This section finds, by LDA calculations in Quantum ESPRESSO, the biaxial strain in the (111) plane at which the in-plane stress of Nb3Si (Pm-3n) comes within 0.7 GPa of 6.8 GPa. Calculations are available only at -2.4, -1.2, +1.2 and +2.4 %.

The first run, at +1.2 %, gives 3.4 GPa.

It is known that more stretching needs more tensile stress. As the value so far is too low, the search continued with +2.4 %. The result was 6.3 GPa. This satisfies the tolerance for the target value 6.8 GPa, and the search ends after two runs.